## Search among crystals that contain aluminium for a target estimated Vickers hardness

This memo sets out a search among 13 crystals that contain aluminium for an estimated Vickers hardness of 5.78 GPa within 0.30 GPa, calculating one candidate at a time with PBEsol in the unnamed code.

For each candidate, the bulk modulus from previous calculations is tabulated below.

```
candidate    structure  bulk modulus (GPa)
Al2GaIn3N6        P31m              159.35
AlInP2           I-42d               76.80
AlGa2AsP2         Imm2               80.21
AlInAs2          I-42d               63.82
AlGa3Sb3P         Pmm2               58.40
Al4AsP3          P-43m               83.11
Al3GaAs2P2          Pm               78.81
Al2GaB3P6         P3m1              109.99
AlGa2In3P6        C222               75.36
AlGa3Sb3P          R3m               57.95
Al3Ga2InSb6       P3m1               50.41
Al5AsP3N          Imm2               95.24
AlIn2SbAs2          Cm               54.60
```

Among crystals that contain aluminium, a higher bulk modulus has generally gone with a higher estimated Vickers hardness in earlier results, and the search is steered accordingly.

1. Starting with AlGa2AsP2, the estimated Vickers hardness comes out at 7.16 GPa.
2. The value exceeds the target. We therefore moved to AlGa3Sb3P (Pmm2), whose bulk modulus is lower at 58.40 GPa, and obtained 5.08 GPa.
3. The last two results, joined by a straight line, point to a bulk modulus of about 65.74 GPa. AlInAs2, with 63.82 GPa, is the closest remaining candidate and gives 4.95 GPa.
4. AlInAs2 departs from the rule of thumb, its result lying further from the target, so the bulk modulus alone is an imperfect guide. Next comes AlInP2, chosen for its higher bulk modulus of 76.80 GPa because the last result was too low, and it yields 5.84 GPa.

The result lies within tolerance of the target of 5.78 GPa, so the search closes with this crystal.